**How share of Zr replaced by Ta controls the density of Zr6NiGe2 (P-62m)**

We look for the share of Zr replaced by Ta that gives Zr6NiGe2 (P-62m) a density of 9.441 g/cm³, to within 0.400 g/cm³. Each run is a PBEsol calculation in VASP 6.6.1. For this search, the available settings are 0, 33.3, 50, 83.3 and 100 %. Values in between cannot be calculated.

We start at 50 %. The result is 10.754 g/cm³. The result is too high. One run says nothing about direction. So 100 % is tried. The result is 14.675 g/cm³. A straight line through the last two runs reaches the target near 33 %. The closest available setting is 33.3 %. It gives 9.541 g/cm³. This is within the tolerance. The search ends.